Target for this search: a mean nearest-neighbour distance of 2.145 Å, within 0.030 Å, among 17 crystals that contain zirconium. Candidates are calculated in turn with WC in SIESTA 5.4.2. The mean atomic mass is already known for each candidate and is listed below.

| candidate | structure | mean atomic mass (u) |
|---|---|---|
| ZrHf2TiO8 | I-4 | 52.01 |
| Zr2TiGeO8 | I-4 | 35.91 |
| Zr3Si3N8 | Pm | 33.57 |
| ZrRuTe | half-Heusler | 106.63 |
| ZrTiSi2 | P2_1/m | 48.82 |
| ZrHf2C3 | I4/mmm | 80.71 |
| ZrHfCd2O6 | R3 | 59.05 |
| NaZr2BiO6 | P4/mmm | 51.04 |
| Ca2ZrSnO6 | P4/mmm | 38.61 |
| ZrAlNi | P-62m | 58.97 |
| BaSrZr2O6 | Cmmm | 50.34 |
| ZrHf2SiO8 | Pmm2 | 50.36 |
| ZrTi3Si2Ge2 | Pmm2 | 54.53 |
| ZrO2 | I4_1/amd | 41.07 |
| ZrNi2Sn | P6_3/mmc | 81.83 |
| Zr3N4 | Fd-3m | 47.10 |
| Zr2HfN3 | P-3m1 | 67.16 |

Earlier results for crystals that contain zirconium show that those with a higher mean atomic mass mostly have a larger mean nearest-neighbour distance. This guides the choice among the candidates.

A first calculation on Zr2TiGeO8 yields 1.881 Å. Since the result is too low, ZrTi3Si2Ge2 is chosen next for its higher mean atomic mass of 54.53 u, and it gives 2.630 Å. Next, ZrO2 is chosen, since its mean atomic mass of 41.07 u lies nearest to the 42.47 u given by a straight line through the last two results. It gives 2.069 Å. Joining the last two results by a straight line gives a mean atomic mass of about 42.89 u. Zr3N4, with 47.10 u, is nearest among those left and yields 2.129 Å. Here the result is within the tolerance around the target 2.145 Å, so this is the crystal sought.